This entry searches for the strain along [010] under uniaxial stress at which the uniaxial stress of FeMo3N4 (P2/m) is −13.065 GPa, allowing 1.000 GPa. PBE calculations in VASP 6.6.1 supply the values. The setup allows runs at -3, -1.5, +1.5 and +3 %, with no settings in between or beyond these.

I start at +3 %, which gives 11.043 GPa.
The value so far is too high. Since more stretching needs more tensile stress, the next run moves to +1.5 %, which gives 5.733 GPa.
A linear estimate from the last two points puts the target near −3.8 %. I run at −3 %, the closest setting, and get −12.837 GPa.
The target of −13.065 GPa is now met within the tolerance, so the search ends after three runs.